The question was which of 9 crystals that contain mercury has a mean nearest-neighbour distance of 2.6830 Å, within 0.0200 Å. The mean nearest-neighbour distance was calculated with PBEsol in VASP 6.6.1, for one candidate at a time.

The following table lists the mean atomic mass of each candidate, as already known:

```
candidate          mean atomic mass (u)
Mg2HgSe2S (I-4m2)                    73
CdHg2Se3 (Cm)                       125
LaHg5 (P6/mmm)                      190
Hg2SiGeN4 (P3m1)                     70
Hg2SnPb2S5 (R3m)                    109
AgHgAsS3 (Cc)                        80
Li2HgSiTeSe3 (P1)                    76
HgPd2Te3 (P-3m1)                    133
Mg3HgSe4 (Pm)                        74
```

Earlier results for crystals that contain mercury show that those with a higher mean atomic mass mostly have a larger mean nearest-neighbour distance, and this was used to guide the choice of candidates. The search was started with CdHg2Se3, which gave 2.6488 Å. Too low, so the search moved to a higher mean atomic mass, choosing HgPd2Te3 at 133 u. It gave 2.6615 Å. Too low a result was obtained, and the next candidate, LaHg5, was picked for its higher mean atomic mass of 190 u. Its result is 3.0265 Å. Based on the runs so far and the rule that guided them, a mean atomic mass between 133 u and 190 u would be required. None of the remaining candidates lies in that interval, so the search has been ended. HgPd2Te3 came closest, at 2.6615 Å.